The target is a minimum direct gap of 6.30 eV, within 0.30 eV. The candidates are 13 crystals that contain hydrogen. They are calculated one after the other with HSE06@PBE in GPAW. All structures come from an earlier relaxation with PBE+D3(BJ).

Already known for all candidates is the mean atomic mass, listed here:

```
candidate,structure,mean atomic mass (u)
AgAsH4O4,P2/m,25.1
InAgH4O4,P2/m,29.1
AlHO2,Pnma,15.0
Y2HSe2I,Pmm2,77.3
CaCdH4O4,P2/m,22.1
K2CaH2I2,P4/mmm,53.4
H3OF,Pnma,7.6
LiH2N,P-42_1m,5.7
AlHO2,Cmc2_1,15.0
NaH4C3N3O4,P-1,11.3
LiBH8O7,P-1,8.1
SrHBr,P4/nmm,56.2
Rb5PH2,P4/mmm,57.5
```

We rely on a trend seen in crystals that contain hydrogen. There, the minimum direct gap is mostly smaller when the mean atomic mass is higher. The trend applies only to crystals that contain hydrogen.

1. We start with Rb5PH2, which gives 1.00 eV.
2. Too low. Next comes LiBH8O7, whose mean atomic mass is lower at 8.1 u. Its result is 6.38 eV.

Its result lies within the tolerance of the target value, 6.30 eV. This crystal is the one sought.